For AlGaPN (Cm), we look for the biaxial strain in the (010) plane that brings the band gap to 0.88 eV, allowing a deviation of 0.02 eV, and we do so by running r2SCAN+D3(BJ) calculations in GPAW. The geometries entering these calculations come from a prior relaxation with PBEsol. In answering this, we are restricted to the settings at which a run can be made, namely -3, -2, -1 and 0 %.

Starting at 0 %, we obtain 0.55 eV. The first run was made at one end of the range of settings, and its value came out too low. Only settings on one side of it are left to try, so we turn next to −2 %, which gives 0.81 eV. The straight line through the two most recent runs crosses the target at about −2.5 %. Taking the closest available setting, −3 %, we find 0.89 eV. The target is met at −3 % with 0.89 eV, and the search has taken three runs.

For reference, the runs discussed above are gathered in the following table in the order in which they were made.

| strain (%) | band gap (eV) |
|---|---|
| 0 | 0.55 |
| −2 | 0.81 |
| −3 | 0.89 |